We seek the pressure at which HfTi2Pb3O9 (Cmmm) has a lattice parameter b of 16.83 Å (tolerance 0.01 Å). The lattice parameter b is calculated with r2SCAN, using VASP. We may carry out runs at 0, 2, 4 and 8 GPa and at no intermediate or additional settings.

We start at 0 GPa and obtain 16.96 Å. The current result is too high. Given that pressure usually shortens the lattice parameters, 4 GPa is the sensible next choice, and it yields 16.83 Å. This is within the tolerance of the target, so the search ends here.